# Locating the biaxial strain in the (001) plane at which Al3GaIn2P2N4 (P1) attains a prescribed band gap

This section follows a search for the biaxial strain in the (001) plane that gives Al3GaIn2P2N4 (P1) a band gap of 1.24 eV, within 0.02 eV, the band gap being calculated with rev-vdW-DF2 in CP2K. The crystal structures used here had been relaxed beforehand with PBE. At our disposal are runs at the settings 0, +1.2, +2.4 and +3.6 % and at no others, and it is within this set that the answer has to be found.

Starting at +3.6 %, one obtains 0.87 eV.

The search began at an end of the available settings, where the result proved too low. With every remaining option on the opposite side, the natural next step was +1.2 %, and it produced 1.24 eV.

With this value inside the tolerance, the search comes to an end.